# Screening crystals that contain barium for a target mean nearest-neighbour distance

Among 15 crystals that contain barium, we search for one with a mean nearest-neighbour distance of 3.0697 Å within 0.0400 Å, calculating each candidate separately with PET-OMAD-S in UPET.

For every candidate, the mean atomic mass is known in advance:

| candidate | structure | mean atomic mass (u) |
|---|---|---|
| Ba4Bi3 | I-43d | 168 |
| BaCa3S4 | Pm-3m | 48 |
| BaTl2 | P6_3/mmc | 182 |
| BaMgIn3 | I-4m2 | 101 |
| BaF2 | P-62m | 58 |
| Ba4Zr3HfO12 | Im-3m | 60 |
| BaCuP | P6_3/mmc | 77 |
| BaLaCd4 | F-43m | 121 |
| Ba2Cu2SbP | P-6m2 | 92 |
| BaHCl | P4/nmm | 58 |
| BaCaPI | Pmm2 | 84 |
| RbBa2PCl2 | P-6m2 | 77 |
| BaCu4As2 | R-3m | 77 |
| Ba3CaRu2O9 | P-3m1 | 53 |
| Ba2Mg4SbAs3 | Cm | 72 |

For crystals that contain barium, a higher mean atomic mass mostly goes with a larger mean nearest-neighbour distance, as earlier results show. We use this to choose. We begin with Ba4Bi3 and obtain 3.5214 Å. To bring the value down, BaLaCd4 is calculated (mean atomic mass 121 u, lower): 3.2136 Å. Next, a linear estimate gives a mean atomic mass of about 99 u, and BaMgIn3, with 101 u, is the closest candidate left. It gives 3.0427 Å. With this crystal the search ends after three runs.